Screening films with (110) faces by surface energy

Among 12 films with (110) faces, I looked for one with a surface energy of 1.1 J/m², within 0.1 J/m², calculating the surface energy with PBEsol in GPAW 26.7.0 for one candidate at a time. As a starting point, here are the mean nearest-neighbour distances of the candidates from earlier calculations.

| candidate | crystal structure | film | mean nearest-neighbour distance (Å) |
|---|---|---|---|
| KNaLi2Te2(110) | Pmma | 4.6 Å | 2.81 |
| NbS2(110) | rutile | 8.5 Å | 2.36 |
| KCl(110) | CsCl type | 10.6 Å | 3.20 |
| AgSnPb(110) | Fmmm | 4.9 Å | 2.88 |
| Fe3Si(110) | Fm-3m | 7.9 Å | 2.39 |
| GeSnTe2(110) | P4/mmm | 9.1 Å | 2.93 |
| CsBr(110) | CsCl type | 18.0 Å | 3.65 |
| VNiSi(110) | half-Heusler | 9.6 Å | 2.30 |
| GeSnO4(110) | I4_1md | 4.6 Å | 1.88 |
| LiMgSn(110) | half-Heusler | 4.5 Å | 2.84 |
| ZrHfO4(110) | I4_1/a | 5.4 Å | 2.05 |
| Cs(110) | fcc | 16.1 Å | 5.31 |

Among films with (110) faces, a larger mean nearest-neighbour distance has mostly gone together with a lower surface energy in earlier results, and this guided the search.

The first calculation, for KNaLi2Te2(110), gave 0.3 J/m². The result being too low, the next candidate was GeSnO4(110), which has a smaller mean nearest-neighbour distance (1.88 Å). It gave 1.1 J/m². The search can stop here, as this crystal matches the target value, 1.1 J/m².